**The pressure at which Si5SnC6 (P3m1) reaches a given volume per atom**

At which pressure does the volume per atom of Si5SnC6 (P3m1) reach 10.530 Å³, within 0.040 Å³? Calculations with PBEsol in VASP answer this. For this question the available settings are 0, 5, 10 and 15 GPa, and the answer must be drawn from among them.

Starting at 0 GPa, we find 11.225 Å³.

It helps here to recall that pressure lowers the volume per atom. The value obtained so far is too high, so the next run uses 10 GPa, on the side this indicates, and yields 10.727 Å³.

By a linear estimate from the two latest runs the target lies at about 14.0 GPa, so the next run is made at 15 GPa, the nearest setting available. It gives 10.514 Å³.

That is within the tolerance. The answer is 15 GPa, with a value of 10.514 Å³, found after three runs.